Our task is to find a crystal. It should have an electron affinity of 4.49 eV, within 0.06 eV. The candidates are 15 single layers, and we calculate them one by one with HSE06 in VASP 6.6.1. The crystal structures were relaxed before these calculations. This was done with another method, PBEsol.

We already know the band gap for every candidate from earlier calculations. Here they are.

```
candidate,band gap (eV)
Hf2PtSnS8,1.78
ZnCdCl4,5.72
ScSb2Se4Br,1.55
Zr8TeSe3S12,1.17
SnI2,2.67
Pt3TeSe3S2,2.01
Zr2Ti2Se3S5,0.60
Ge2BrN,1.26
CuTe2Br,1.89
Zr2SeS3,1.48
Hf2Pt2Se3S5,1.68
Bi6Te6SeS2,1.51
GeSnSb4Se8,0.69
CdSnSb2S6,1.62
Hf4Se3S5,1.54
```

Earlier results for single layers show a trend. Those with a larger band gap mostly have a smaller electron affinity. We use this to guide our choice.

First we calculate SnI2. The result is 3.56 eV.

This falls short of the target. Next we look for a smaller band gap. We take GeSnSb4Se8, whose band gap is 0.69 eV. It yields 4.67 eV.

A linear estimate from the last two results places the target near a band gap of 1.01 eV. The closest remaining candidate is Zr8TeSe3S12, at 1.17 eV, giving 5.03 eV.

This step did not help. The result for Zr8TeSe3S12 went the wrong way. The band gap is only a rough guide. So we keep searching. Since the value is above the target, we try Pt3TeSe3S2, with a larger band gap of 2.01 eV. This gives 4.13 eV.

A straight line through the last two results puts the target at a band gap of about 1.67 eV. Of the remaining candidates, Hf2Pt2Se3S5 comes nearest (1.68 eV), and it gives 4.51 eV.

This is the crystal we were looking for. The search stops here.